## Selecting among crystals that contain scandium by elastic constant C11

An elastic constant C11 of 188.9 GPa, to within 10.0 GPa, is sought among 12 crystals that contain scandium. Each candidate in turn is calculated with PBEsol in VASP 6.6.1. For each candidate, the volume per atom is already known from previous calculations and is tabulated below.

```
candidate    structure  volume per atom (Å³)
ScGaCu2S4        I-42m                19.253
Sc2AlN3         I4/mmm                10.380
YSc2InN4         I-4m2                12.372
Sc2GeTe4         I-4m2                27.968
ScInNi2        Heusler                14.798
Sc2AlInN4          R3m                10.833
Sc3Al2InN6        P31m                12.940
ScRh3       Cu3Au type                14.515
ScIrSi3           I4mm                16.081
ScGaCu2        Heusler                14.198
YScGa2N4          R-3m                11.078
Sc3AlPb          Pm-3m                25.864
```

Previous work on crystals that contain scandium shows that a larger volume per atom usually goes with a lower elastic constant C11. Within crystals that contain scandium, this serves as a guide when choosing which candidate to calculate.

The first calculation, for ScRh3, yields 283.7 GPa. Since the result exceeds the target, ScGaCu2S4 is chosen next for its larger volume per atom of 19.253 Å³. Its value is 101.8 GPa. A linear estimate from the last two results places the target at a volume per atom of about 16.984 Å³. The nearest remaining candidate is ScIrSi3, at 16.081 Å³, which yields 178.0 GPa. On a straight line through the two latest results, the target corresponds to a volume per atom of about 15.627 Å³. Among the remaining candidates ScInNi2 is nearest, with 14.798 Å³. Its value is 184.1 GPa. This crystal matches the target within the tolerance and is the one sought.